**The share of Au replaced by Pt at which ScAu (CsCl type) reaches a given lattice parameter a**

The runs below search for the share of Au replaced by Pt that gives ScAu (CsCl type) a lattice parameter a of 4.6119 Å, allowing 0.0070 Å either way. They were done with AM05 in SIESTA 5.4.2. Calculations exist at 0, 33.3, 66.7 and 100 %. Settings in between were not run.

A first run is made at 33.3 %. It gives 4.6943 Å. This is too high. With one run it is not yet clear which way to go, so a second run is made at 0 %. It gives 4.7421 Å. The last two runs define a straight line that meets the target at about 91 %. The nearest setting available is 100 %, where the calculation gives 4.6077 Å. This is within the tolerance, and the search ends after three runs.